Target: a volume per atom of 13.779 Å³ for MgPbO2 (Amm2), within 0.020 Å³. Setting varied: biaxial strain in the (010) plane. Method: PBEsol in VASP. Values are available at -1.5, -1, -0.5 and 0 %. Other settings have no entries.

We start at 0 %. This gives 14.143 Å³.

The current value is too high. The next setting is -1 %, because stretching a crystal usually gives it more volume. The result is 13.891 Å³.

A linear estimate from the last two runs gives about -1.44 %. We run at the nearest setting, -1.5 %, and get 13.769 Å³.

That is within the tolerance. In total the search took three runs.